At what share of Sb replaced by As does the volume per atom of Al2GaInSb4 (Pm) come to 30.7 Å³ within 0.3 Å³? I determined this with PET-OMat-S calculations in UPET 0.3.1. The available runs cover 0, 25, 50 and 75 % and nothing in between.

Starting at 0 %, I obtain 31.7 Å³.

My first run used a setting at one end of the available range, and the value came out too high. That left only the settings on one side. I ran 25 % next, and it gave 30.0 Å³.

Neither 0 % nor 25 % gives a result within the tolerance, although these neighbouring settings bracket the target of 30.7 Å³. 25 % is the closer of the two, with 30.0 Å³. If the value changes linearly between them, the target lies at about 15 %.